The question was at which biaxial strain in the (10-10) plane the density of CuH (wurtzite) reached 6.762 g/cm³, within 0.010 g/cm³. I answered it with calculations using PBEsol in GPAW. Only the settings -2, -1, 0, +1 and +2 % were available for runs, so I could not check anything in between.

I started at +1 %, which gave 6.824 g/cm³.

With the result too high, I used the fact that stretching a crystal usually lowers its density to pick the side of the next step. +2 % gave 6.769 g/cm³. Since that was close enough to 6.762 g/cm³, no further runs were needed.